Which of the crystals with the Heusler structure has the wanted maximum zone-centre phonon frequency without LO shift

Among 11 crystals with the Heusler structure, the aim is one with a maximum zone-centre phonon frequency without LO shift of 402 cm⁻¹, within 10 cm⁻¹. Candidates are calculated one after another with LDA in GPAW. The table gives the known mean atomic mass of each candidate.

| candidate | mean atomic mass (u) |
|---|---|
| Cd2AgAu | 132 |
| TiGaNi2 | 59 |
| Ti2RuMo | 73 |
| Ni2AgSn | 86 |
| VGaPt2 | 128 |
| Li2CuAs | 38 |
| AuHgPd2 | 153 |
| LiAl2Rh | 41 |
| CsNa2As | 63 |
| ScAlPd2 | 71 |
| MnCrGe2 | 63 |

For crystals with the Heusler structure, earlier results show a lower maximum zone-centre phonon frequency without LO shift mostly in those with a higher mean atomic mass. The search follows this.

The search begins with Cd2AgAu, whose maximum zone-centre phonon frequency without LO shift is 139 cm⁻¹. The result is below the target, so I took Li2CuAs, with a lower mean atomic mass of 38 u. It gives 404 cm⁻¹. This crystal is the one being sought, so the search ends after two runs.